**Finding the thickness of a film with (11-20) faces at which MgZnO2 (R3m) attains a chosen electron affinity**

This section concerns the thickness of a film with (11-20) faces needed for the electron affinity of MgZnO2 (R3m) to reach 3.641 eV, within a tolerance of 0.010 eV. I ran PBE calculations in VASP at successive settings. Calculations can be carried out only at the following settings: 4.9, 6.5, 8.2 and 9.8 Å.

I began at 9.8 Å and obtained 3.705 eV. Starting from an extreme setting gave a value that was too high. With every remaining setting on one side, 6.5 Å was tried next, and the result was 3.594 eV. Because the target lies between what I obtained at 6.5 Å and at 9.8 Å, the intermediate setting 8.2 Å came next, giving 3.645 eV. With this value inside the tolerance, I stopped the search after three runs in total.